# Search over strain along [1-100] under uniaxial stress for a prescribed volume per atom of ZnSe (P6_3mc)

The question is at which strain along [1-100] under uniaxial stress the volume per atom of ZnSe (P6_3mc) equals 22.63 Å³, to within 0.02 Å³. It is answered by Stillinger-Weber calculations carried out in LAMMPS 22 Jul 2025. Runs are available only at the following settings: -1.5, 0, +1.5 and +3 %.

The initial calculation at +3 % yields 23.02 Å³. Because stretching a crystal usually gives it more volume, and the value obtained so far is too high, the search moves to +1.5 %. This run gives 22.90 Å³. Assuming a linear dependence between the last two runs gives −1.9 %. The closest setting available, −1.5 %, yields 22.64 Å³. The search is terminated: the tolerance is satisfied after three runs.